Candidates among crystals of four elements for a set formation energy

We want a crystal among 13 crystals of four elements whose formation energy is -2.386 eV/atom to within 0.100 eV/atom. Each candidate is calculated separately with PBEsol in CP2K. Earlier calculations give the volume per atom of each candidate:

| candidate | structure | volume per atom (Å³) |
|---|---|---|
| Ta4Fe4Bi3Sb | P-43m | 18.2 |
| KYSO | P2/m | 21.7 |
| Sr2TiPtO6 | I4/m | 12.1 |
| Zr3Co2WSi3 | Amm2 | 15.2 |
| Na3LuY2S6 | C2/m | 21.9 |
| La2TiRuO6 | P4/mmm | 12.2 |
| GaInSbAs | Pmm2 | 29.1 |
| AlGaIn2Sb4 | P3m1 | 32.6 |
| NaLaZr2O6 | I-42m | 13.5 |
| Ga6SbAs3P2 | P3m1 | 23.2 |
| CoNi2IrSi4 | Pm | 12.5 |
| Hf6Al2CN | C2/m | 16.7 |
| Zr3Ti3SiGe2 | P-62m | 17.7 |

Earlier calculations on crystals of four elements show volumes per atom and formation energies rising mostly together: a larger volume per atom tends to come with a higher formation energy. The search relies on this.

The search starts with Hf6Al2CN, which yields -0.889 eV/atom. To bring the value down, the next choice has a smaller volume per atom: Sr2TiPtO6, with 12.1 Å³, giving -2.450 eV/atom. That matches the target of -2.386 eV/atom, and the search among the crystals stops here.